For IrRu3 (Pmm2), the density should reach 14.471 g/cm³, give or take 0.040 g/cm³. The setting varied is the biaxial strain in the (001) plane, and each run uses PBE in SIESTA. Runs are available only at the following settings: 0, +1.5, +3 and +4.5 %.

The first calculation is done at 0 % and comes out at 14.743 g/cm³.

So far the result is too high. It is known that stretching a crystal usually lowers its density, which points the search toward +1.5 %. That run gives 14.443 g/cm³. The result lies within the tolerance, and the search is finished.